Which of 13 crystals that contain arsenic has a minimum direct gap of 0.78 eV within 0.10 eV? Candidates are calculated one after the other with WC in GPAW. All calculations used geometries relaxed beforehand with r2SCAN. The mean atomic mass of each candidate is already known and is listed below.

```
candidate,structure,mean atomic mass (u)
B3AsP2,P3m1,28
FeAsSe,P2_1/c,70
GaInAsP,R3m,73
MgSiAsP,I2_12_12_1,40
Al3As2P,Imm2,44
AlGaSbAs,R3m,73
AlAsO4,I-4,28
Ga5AsP4,Cm,55
YAsO4,I4_1/a,38
MgGeAsP,I2_12_12_1,51
MgSnAsP,I2_12_12_1,62
Al2Ga6AsP7,P3m1,48
InAsO4,P3_121,42
```

For crystals that contain arsenic, earlier results indicate that a higher mean atomic mass mostly goes with a smaller minimum direct gap. The next candidate is chosen on this basis.

First run: Al2Ga6AsP7, with a minimum direct gap of 1.27 eV.

Too high. Moving to a higher mean atomic mass, the next run is Ga5AsP4 (mean atomic mass 55 u), with a result of 1.45 eV.

The result for Ga5AsP4 moved away from the target, contrary to the rule of thumb, so the mean atomic mass is not the only factor. The search continues. Since the value is above the target, MgSnAsP is chosen next for its higher mean atomic mass of 62 u. It yields 0.82 eV.

This meets the target of 0.78 eV, so the search ends with this crystal after three runs.